One candidate at a time, MACE-MPA-0 calculations in MACE give the elastic constant C11 of 11 crystals of space group I-4m2 until one reaches 306.3 GPa, within 9.0 GPa. Candidates and their formation energy, from earlier calculations:

| candidate | formation energy (eV/atom) |
|---|---|
| FeCoB2 | -0.36 |
| GeSnO4 | -1.71 |
| YTaGe2O8 | -2.52 |
| LaNbGe2O8 | -2.37 |
| ZrHfTiSiO8 | -3.31 |
| Al3As2P | -0.53 |
| CaNiAuP2 | -0.55 |
| ZrNbSi2O8 | -2.99 |
| Zr2SiSnO8 | -2.82 |
| In3As2P | -0.24 |
| Ga3As2P | -0.37 |

In earlier results on crystals of space group I-4m2, formation energies and elastic constants C11 mostly move in opposite directions: a higher formation energy, a lower elastic constant C11. That guides the choice.

1. First up: GeSnO4. Result: 268.3 GPa.
2. Below target, so LaNbGe2O8 is chosen for its lower formation energy of -2.37 eV/atom. It yields 247.3 GPa.
3. The rule of thumb fails for LaNbGe2O8, whose result drifted from the target. More than formation energy is at work. To bring the value up, the next candidate has a lower formation energy: ZrHfTiSiO8 (-3.31 eV/atom). It returns 338.5 GPa.
4. Joining the last two results by a straight line points to a formation energy of roughly -2.98 eV/atom. ZrNbSi2O8 lies nearest with -2.99 eV/atom and yields 335.7 GPa.
5. To bring the value down, the next candidate has a higher formation energy: YTaGe2O8 (-2.52 eV/atom). It returns 309.2 GPa.

With this result, the crystal sought is identified.